## Crystals of space group Cmmm: search by maximum zone-centre phonon frequency without LO shift

Among 14 crystals of space group Cmmm, a crystal is sought whose maximum zone-centre phonon frequency without LO shift is 535 cm⁻¹ ± 20 cm⁻¹. Candidates are calculated one by one with PBEsol in the unnamed code.

The mean atomic mass of each candidate, known beforehand, is given in the table.

```
candidate	mean atomic mass (u)
YSc4GaN6	35
TaWSi2Ge2	94
La4TeSO4	78
W2SiGe	117
AlW	105
In3Ni2Au	110
ScWO4	49
Hf2VWO8	60
SiSn3O8	43
ZrHf2NbN4	75
TaSbO4	61
W2MoS9	63
TiNbS4	45
Zr2VWO8	45
```

For crystals of space group Cmmm, earlier results indicate that the maximum zone-centre phonon frequency without LO shift is mostly lower where the mean atomic mass is higher. The search uses this as a guide.

Starting with SiSn3O8, the calculated maximum zone-centre phonon frequency without LO shift is 781 cm⁻¹. Since the value lies above the target, La4TeSO4 is chosen for its higher mean atomic mass of 78 u. It yields 535 cm⁻¹. This crystal is the one sought, and the search ends after two runs.